Among 11 films that contain nickel, the search is for one with an electron affinity of 6.449 eV within 0.200 eV, using PBEsol calculations in the unnamed code, one candidate at a time.

For each candidate, the mean nearest-neighbour distance is already known from earlier calculations:

```
candidate,crystal structure,film,mean nearest-neighbour distance (Å)
CsNiCl3(11-20),P6_3/mmc,14.2 Å,2.567
NiMoO4(110),Cmcm,14.1 Å,1.788
BaNiF6(11-20),R-3m,11.0 Å,1.902
NbNiO4(001),P2/c,5.0 Å,1.845
Na2LiNi3O6(001),P-1,6.2 Å,1.966
MnNiF6(11-20),R-3,9.9 Å,1.808
SrNiO2(001),Cmcm,7.4 Å,2.001
BaNiO3(11-20),P6_3mc,8.4 Å,2.002
ScNiSb(110),half-Heusler,19.2 Å,2.566
NiWO4(001),P2/c,4.9 Å,1.799
MgNiO3(0001),R-3,9.0 Å,1.882
```

The choice draws on earlier results for films that contain nickel: those with a larger mean nearest-neighbour distance mostly show a smaller electron affinity.

For MgNiO3(0001), the first candidate, the electron affinity comes out as 6.229 eV. The value lies below the target, so the search turns to a smaller mean nearest-neighbour distance and takes NbNiO4(001), at 1.845 Å. This gives 6.153 eV. With NbNiO4(001), the result moves away from the target, so the mean nearest-neighbour distance cannot be all that matters. The search proceeds. With the result too low, NiWO4(001) is chosen for its smaller mean nearest-neighbour distance of 1.799 Å. It yields 6.327 eV. With this result, the crystal sought has been found.